## Search among crystals that contain zirconium for a crystal with a given band gap

To find a band gap of 2.0 eV within 0.1 eV among 11 crystals that contain zirconium, candidates are calculated one at a time with vdW-DF-cx in SIESTA. The structures had been relaxed with PBE before these calculations.

Known values of mean atomic mass for the candidates are given below.

```
candidate             mean atomic mass (u)
Zr3HfSi8 (C222)                      56.40
CaZrO3 (R-3)                         35.86
Zr3HfSe8 (P-4m2)                     90.33
ZrHfSiO6 (P3m1)                      43.75
Sr4Zr2SnPbO12 (P4/m)                 52.54
ZrSi3O8 (P2/m)                       25.29
Ba2SrZr3O9 (Amm2)                    52.00
Zr3Sn3N8 (R-3m)                      52.99
Zr3Ta3Sn4 (Amm2)                    129.14
Ba2ZrTiO6 (Pmm2)                     50.97
ZrPtSi2 (Pmn2_1)                     85.62
```

Earlier results for crystals that contain zirconium show that those with a higher mean atomic mass mostly have a smaller band gap, which guides the choice. Ba2SrZr3O9 comes first and gives 3.1 eV. This is too high, so a crystal with a higher mean atomic mass follows: ZrPtSi2 (85.62 u), which gives 0.0 eV. From the last two results, a straight line suggests a mean atomic mass of about 63.93 u. Zr3HfSi8, with 56.40 u, is nearest among the rest and gives 0.0 eV. Being too low, the result calls for a lower mean atomic mass. Sr4Zr2SnPbO12, with 52.54 u, gives 1.6 eV. After four runs, the search (target: 2.0 eV) ended without a match. The results and the guiding rule point to a mean atomic mass between 52.00 u and 52.54 u, yet no remaining candidate lies in that interval. The closest result was 1.6 eV, for Sr4Zr2SnPbO12.